For MgCu2 (cubic Laves), the strain normal to the plane is to be brought to -1.6 % within 0.2 % by choosing the biaxial strain in the (001) plane. Runs use PBEsol in the unnamed code. The available settings are -2, -1, +1 and +2 %, and no others.

First run at -2 %: the result is 2.2 %. So far the result is too high. It is known that a crystal that is stretched in a plane usually gets thinner across it. The search therefore moves to +1 %, which gives -1.0 %. On a linear estimate the target lies at about +1.6 %. The nearest setting that can be used is +2 %. It gives -2.0 %. The results for +1 % and +2 % lie on either side of -1.6 %. These are adjacent settings, so there is nothing left to try, and neither is within the tolerance. Of the two, +2 % comes closer with -2.0 %. Interpolating linearly gives about +1.6 % for the target.